Using PBE+D3(BJ) in VASP, we search for the biaxial strain in the (0001) plane at which the in-plane stress of GaInS2 (R3m) equals 1.9 GPa, give or take 0.2 GPa. Since calculations could be done at -2, -1, +1 and +2 % only, the question must be answered among these values.

The first run, at −1 %, gives −1.1 GPa. The value so far is too low. Since more stretching needs more tensile stress, the next setting to try is +2 %, which gives 2.0 GPa. This is within the tolerance, so the search ends here.